Calculations with LAK in VASP, performed for one candidate at a time, were used to find which of 8 crystals of space group I-4 that contain tellurium has an effective electron mass of 0.115 mₑ, within 0.020 mₑ. Structural relaxation had been carried out beforehand with r2SCAN.

The minimum direct gap of each candidate, known from earlier calculations, is listed in the following table.

| candidate | minimum direct gap (eV) |
|---|---|
| AlTlCdTe4 | 1.0 |
| Be4HgTe5 | 2.6 |
| Zn4HgTe5 | 1.4 |
| AlInCdTe4 | 2.0 |
| AlGaCdTe4 | 2.3 |
| ScAlCdTe4 | 1.9 |
| Mg4HgTe5 | 2.3 |
| Cd4HgTe5 | 0.9 |

Guided by earlier results for crystals of space group I-4 that contain tellurium, candidates were chosen on the basis that a larger minimum direct gap mostly goes with a larger effective electron mass among them.

1. With Mg4HgTe5 as the first candidate, the effective electron mass is 0.231 mₑ.
2. With the value above the target, we turned to AlInCdTe4, whose minimum direct gap is smaller at 2.0 eV, giving 0.500 mₑ.
3. The result for AlInCdTe4 moved away from the target, contrary to the rule of thumb, so the minimum direct gap is evidently not the only factor. The search continues. Being too high, the value calls for a smaller minimum direct gap. For Zn4HgTe5, with 1.4 eV, the result is 0.102 mₑ.

The search among crystals stopped here, with the sought crystal identified after three runs.